Calculations with PBE in SIESTA are used to search 9 films with (110) faces for one whose ionisation energy comes to 5.17 eV, allowing a deviation of 0.10 eV, with one candidate calculated at a time. Before these calculations were carried out, the crystal structures had been relaxed with a different method, r2SCAN.

For each of the candidates, the band gap is known from previous calculations, as summarised in the table that follows.

| candidate | crystal structure | film | band gap (eV) |
|---|---|---|---|
| Ba2YNbO6(110) | Fm-3m | 6.0 Å | 2.6 |
| AlAs(110) | zinc blende | 14.1 Å | 0.9 |
| GaSb(110) | zinc blende | 8.8 Å | 0.6 |
| ZrCoSb(110) | half-Heusler | 4.3 Å | 0.2 |
| YN(110) | rock salt | 6.9 Å | 1.0 |
| GeO2(110) | rutile | 6.3 Å | 1.9 |
| MgO(110) | zinc blende | 16.3 Å | 3.0 |
| Sc4InN5(110) | I4/mmm | 9.1 Å | 0.9 |
| Cs2PtBr6(110) | Fm-3m | 11.7 Å | 1.2 |

Previous results for films with (110) faces suggest a common trend: where the band gap is larger, the ionisation energy is mostly higher as well, and the search draws on this.

The search begins with YN(110), whose ionisation energy comes out as 2.47 eV.

Since this is too low, a crystal with a larger band gap is taken next: Ba2YNbO6(110), with a band gap of 2.6 eV, which gives 4.73 eV.

Drawing a straight line through the two most recent results places the target near a band gap of 2.9 eV, so MgO(110), the closest of those left at 3.0 eV, is calculated next and yields 5.24 eV.

This crystal is therefore the one that was sought, and the search ends here.